Here we search among 15 crystals that contain silver for a crystal with a mean nearest-neighbour distance of 2.59 Å, give or take 0.05 Å. Each candidate is calculated separately with PBE in VASP.

Before calculating anything, we collect the known mean atomic mass of every candidate in a table.

| candidate | structure | mean atomic mass (u) |
|---|---|---|
| SrAgAsS3 | Cc | 61.10 |
| LiAgGe2B2 | P-3m1 | 46.95 |
| CdAg | WC type | 110.14 |
| Cu2AgSn | Pm | 88.42 |
| Na3Ag3Au2Se4 | Cm | 91.87 |
| Y4Mg2Ni2CuAg | Amm2 | 69.30 |
| NaTaAgSbO6 | R3 | 52.96 |
| LiAgPtH2 | C2/c | 62.38 |
| RbAgSe | half-Heusler | 90.77 |
| AgPb2 | P6/mmm | 174.09 |
| NaSc2AgO4 | C2/m | 35.60 |
| Ag3BO3 | R-3c | 54.63 |
| InAg2Sn | P-6m2 | 112.32 |
| CuAgIBr | R3m | 94.56 |
| AgAsSe2 | P3m1 | 85.18 |

To choose among the candidates, we rely on earlier results for crystals that contain silver. In those, a higher mean atomic mass has mostly been accompanied by a larger mean nearest-neighbour distance.

A first calculation for NaTaAgSbO6 gives 2.08 Å. This is too low, so we next try a crystal with a higher mean atomic mass: Na3Ag3Au2Se4, whose mean atomic mass is 91.87 u. It gives 2.62 Å. Since this result falls within the tolerance, we have found the crystal that matches 2.59 Å, after two runs.